Exercise: which of 9 crystals of space group P3m1 has an elastic constant C12 of 52.8 GPa, within 2.0 GPa? The elastic constant C12 is calculated one candidate at a time with vdW-DF-C09 in SIESTA.

The table lists the mean nearest-neighbour distance of every candidate, taken from earlier calculations.

```
candidate   mean nearest-neighbour distance (Å)
Zn2TeSe                                    2.49
BaCd2TeC                                   2.60
Ga2InSbAs2                                 2.57
Zn2SeS                                     2.35
Ge3C                                       2.15
Ge3Te2Se                                   2.82
GaBP2                                      2.10
InBN2                                      1.72
MgSnN2                                     2.07
```

The choice is guided by a trend seen in earlier results for crystals of space group P3m1: a larger mean nearest-neighbour distance mostly comes with a lower elastic constant C12.

Start with MgSnN2. The result is 86.2 GPa.

The result exceeds the target. We therefore choose Ge3C, whose mean nearest-neighbour distance is larger (2.15 Å), and obtain 59.0 GPa.

The value exceeds the target, so the choice moves to a larger mean nearest-neighbour distance. Zn2SeS (2.35 Å) gives 59.2 GPa.

The result for Zn2SeS moved away from the target, against the rule of thumb. The mean nearest-neighbour distance is therefore not the only factor. The search continues. Since the result is too high, Zn2TeSe is chosen next for its larger mean nearest-neighbour distance of 2.49 Å. The result is 52.4 GPa.

The result for Zn2TeSe, 52.4 GPa, satisfies the condition. The search ends after four runs.